## Searching crystals that contain hafnium for a wanted longitudinal speed of sound

Problem: which of 12 crystals that contain hafnium has a longitudinal speed of sound of 5.9 km/s, to within 0.1 km/s? We calculate the longitudinal speed of sound with PET-OMAD-S in UPET 0.3.1, one candidate at a time. The mean atomic mass is already known for every candidate and is listed below.

```
candidate   structure  mean atomic mass (u)
Hf2SiC         P4/mmm                 99.27
Zr2HfTaN4        P3m1                 74.74
HfSi5C6            R3                 32.58
HfTa2C3        I4/mmm                 96.07
Zr5Hf3C2N6         Pm                 68.73
ZrHf3N4          C2/c                 85.34
Hf2TiCN2         Imm2                 74.15
ZrHfTiN3         Imm2                 59.93
Zr2Hf3N5         Immm                 78.80
HfTi2VSi8          Pm                 45.82
SrHf5            P2/m                163.34
HfNbSiC           R3m                 77.87
```

For crystals that contain hafnium, earlier results suggest a simple rule: a higher mean atomic mass usually means a lower longitudinal speed of sound. We let this rule steer the search.

1. The first candidate is HfSi5C6, and its longitudinal speed of sound comes out as 8.6 km/s.
2. That is too high, so the next candidate has a higher mean atomic mass: HfTa2C3, with 96.07 u. It gives 5.9 km/s.

This crystal matches the target of 5.9 km/s, and the search ends after two runs.